The aim of this part is to find the share of S replaced by Se at which the lattice parameter a of HfS2 (single layer) reaches 3.5091 Å, to within 0.0060 Å, using PBEsol calculations in GPAW. Only the settings 0, 16.7, 83.3 and 100 % were available for the runs.

I started with a run at 0 %, which gives 3.4907 Å.

A value below the target was obtained in the first run, which used a setting at one end of the range. The search is therefore continued on the one remaining side, with 16.7 %. The result is 3.5103 Å.

This value is sufficiently close to the target, and so no further runs were needed.